## Screening films with (110) faces that contain oxygen for a target ionisation energy

The question is which of 13 films with (110) faces that contain oxygen reaches an ionisation energy of 8.1 eV within 0.1 eV. Calculations with LDA in VASP address one candidate at a time. The table below lists the band gap of every candidate, taken from earlier calculations.

| candidate | crystal structure | film | band gap (eV) |
|---|---|---|---|
| ZrSiO4(110) | I4_1/amd | 4.6 Å | 3.93 |
| Si6PN5O3(110) | – | 14 Å, P at the surface | 1.86 |
| Si6SbN5O3(110) | – | 14 Å, Sb at the surface | 0.65 |
| SiO2(110) | P4_12_12 | 10.5 Å | 2.70 |
| TiO2(110) | P4_2/mnm | 9.7 Å | 1.41 |
| MgCd3O4(110) | – | 14 Å, Mg at the surface | 0.39 |
| MgO(110) | zinc blende | 6.4 Å | 2.91 |
| CsKO(110) | half-Heusler | 4.7 Å | 1.15 |
| MgZnO2(110) | P4/mmm | 6.3 Å | 1.26 |
| HfO2(110) | rutile | 13.5 Å | 3.55 |
| ZrO2(110) | I4_1/amd | 4.2 Å | 2.75 |
| NbBO4(110) | I4_1/amd | 6.5 Å | 2.78 |
| CdO(110) | zinc blende | 7.1 Å | 0.57 |

For films with (110) faces that contain oxygen, earlier results indicate that band gaps and ionisation energies mostly rise together. Candidates are chosen accordingly.

The first candidate is ZrO2(110), with an ionisation energy of 5.5 eV. Below target. ZrSiO4(110), whose band gap is larger at 3.93 eV, gives 8.1 eV. This crystal satisfies the search for 8.1 eV. Total: two runs.